We have 11 crystals that contain tantalum. We want one with a mean nearest-neighbour distance of 1.982 Å, give or take 0.030 Å. Each candidate is calculated in turn with PBEsol in the unnamed plane-wave code.

For each candidate, the mean atomic mass is already known:

| candidate | structure | mean atomic mass (u) |
|---|---|---|
| LiTa2AgSe6 | R3 | 95.1 |
| TaB | rock salt | 95.9 |
| TiTa2NbO8 | Cmmm | 52.6 |
| Ta5Ge3 | P6_3/mcm | 140.3 |
| Ta6NbC7 | Immm | 90.2 |
| TaRuO4 | Cmmm | 57.7 |
| HfTaC2 | P4/mmm | 95.9 |
| TaCo4Ni3Si4 | Pm | 58.8 |
| Ta2NbC3 | R32 | 81.8 |
| TaWGe4 | P4/mmm | 109.2 |
| TaWSi2C4 | I-4 | 58.6 |

Earlier results on crystals that contain tantalum help here. Where the mean atomic mass is higher, the mean nearest-neighbour distance is mostly larger. The next candidate is chosen on this basis.

1. The first candidate is HfTaC2. Its mean nearest-neighbour distance comes out as 2.254 Å.
2. Too high. The next choice is TaCo4Ni3Si4, whose mean atomic mass is lower, at 58.8 u. Its result is 2.315 Å.
3. The result for TaCo4Ni3Si4 moved away from the target, against the rule of thumb. So the mean atomic mass is not all that counts. The search continues. We are above the target. We pick a crystal with a lower mean atomic mass. That is TiTa2NbO8, with 52.6 u, and it gives 2.010 Å.

This is the crystal we were looking for. Its result matches the target, 1.982 Å.